### How we picked a crystal by its maximum zone-centre phonon frequency without LO shift from crystals of space group R-3m

Here the task was to find, among 11 crystals of space group R-3m, a crystal with a maximum zone-centre phonon frequency without LO shift of 650.23 cm⁻¹ (tolerance 20.00 cm⁻¹). We worked through them one by one with PBEsol calculations in Quantum ESPRESSO 7.5. Here is the bulk modulus for each candidate, as known from earlier calculations.

| candidate | bulk modulus (GPa) |
|---|---|
| Al2SbP | 83 |
| NaPt2S3 | 40 |
| BaCdF4 | 79 |
| RbTlO2 | 81 |
| Ba2NCl | 46 |
| KScTe2 | 33 |
| RbLaS2 | 41 |
| LaCuO2 | 111 |
| TiTaC2 | 303 |
| KYTe2 | 30 |
| KLaTe2 | 27 |

For crystals of space group R-3m, earlier results suggested that when the bulk modulus was higher, the maximum zone-centre phonon frequency without LO shift was mostly higher too. That steered the choice.

We picked KScTe2 to start with, and it came out at 239.80 cm⁻¹. That was too low, so the next crystal had a higher bulk modulus. It was TiTaC2, with 303 GPa, and it gave 730.14 cm⁻¹. To bring the value down, the next pick had a lower bulk modulus. It was Al2SbP, whose bulk modulus was 83 GPa, and the result was 307.45 cm⁻¹. It was too low, so we went for a crystal with a higher bulk modulus. That was LaCuO2, at 111 GPa, and it came out at 652.91 cm⁻¹. That matched 650.23 cm⁻¹, which made this the crystal we had been after.